To find the strain along [001] under uniaxial stress at which the volume per atom of ScInN2 (C2/m) comes to 12.062 Å³, give or take 0.007 Å³, I did a series of SevenNet-l3i5+D3(BJ) runs in SevenNet. I have -0.8, 0, +0.8 and +1.6 % to choose from when setting up runs, and nothing in between.

The first run, at 0 %, gives 12.016 Å³.

The result so far is too low. Since stretching a crystal usually gives it more volume, I moved to +0.8 %, which gives 12.059 Å³. That is within the tolerance, so the search ends here.